Task: among 9 films that contain tellurium, find one with an electron affinity of 4.07 eV, within 0.03 eV. Method: PBE. Program: VASP. One candidate per run. The crystal structures were relaxed beforehand with PBEsol, a different method. Earlier calculations give the band gap of each candidate. The table lists them.

```
candidate        crystal structure                    film  band gap (eV)
RbHfAgTe3(010)              P2_1/m                   8.3 Å           1.18
CdPbTe2(11-20)                R-3m                   4.4 Å           1.04
GeSnSb2Te5(010)                 Cm                  12.2 Å           0.50
CdHgTeS(11-20)                   –   9 Å, S at the surface           0.59
CdHgTeSe(11-20)                  –  9 Å, Se at the surface           0.75
GeSnTeS(11-20)                 R3m                   6.2 Å           0.38
Sc2TeSeO(11-20)                R3m                   5.5 Å           1.36
Pb4TeSe2S(100)                C2/m                  21.3 Å           0.60
HgCdTe2(11-20)                   –  9 Å, Te at the surface           0.98
```

The choice uses a trend seen before in films that contain tellurium. Crystals of this kind with a larger band gap mostly have a smaller electron affinity.

1. Start with CdHgTeS(11-20). The run gives 4.80 eV.
2. This is too high. The next choice is RbHfAgTe3(010), whose band gap is larger, at 1.18 eV. It gives 3.43 eV.
3. A straight line through the last two results puts the target at a band gap of about 0.90 eV. Closest among those left is HgCdTe2(11-20) (0.98 eV), which gives 4.07 eV.

This is the crystal we were looking for. No further candidate is needed.